Which of 10 crystals that contain mercury has a bulk modulus of 44.81 GPa, within 0.70 GPa? We compute the bulk modulus one candidate at a time with PBEsol in VASP 6.6.1.

Earlier calculations give the mean nearest-neighbour distance of each candidate:

\begin{tabular}{lrr}
\hline
candidate & structure & mean nearest-neighbour distance (Å) \\
\hline
MgHg2S3 & P3m1 & 2.499 \\
Zn3HgSe4 & P-43m & 2.476 \\
MgHgSn2As4 & I-4 & 2.619 \\
Hg6Se5S & P3m1 & 2.632 \\
CdHg3Te4 & P-43m & 2.818 \\
Mg2HgS3 & P3m1 & 2.463 \\
ZnCdHgSe3 & Imm2 & 2.551 \\
ZnCdHgS3 & P3m1 & 2.426 \\
Hg2SeS & P-4m2 & 2.585 \\
Hg5Se2S3 & I-4m2 & 2.586 \\
\hline
\end{tabular}

For crystals that contain mercury, earlier results mostly pair a larger mean nearest-neighbour distance with a lower bulk modulus, and this guides the search.

Starting with MgHgSn2As4, the bulk modulus comes out as 52.99 GPa. Since the value is too high, we pick CdHg3Te4 with its larger mean nearest-neighbour distance (2.818 Å) and obtain 41.78 GPa. Below the target, hence Hg6Se5S next, whose mean nearest-neighbour distance of 2.632 Å is smaller. Result: 52.04 GPa. No untried candidate has a mean nearest-neighbour distance between 2.632 Å and 2.818 Å, the range indicated by the results and the search rule. The search therefore ends after three runs without a match, with CdHg3Te4 closest at 41.78 GPa.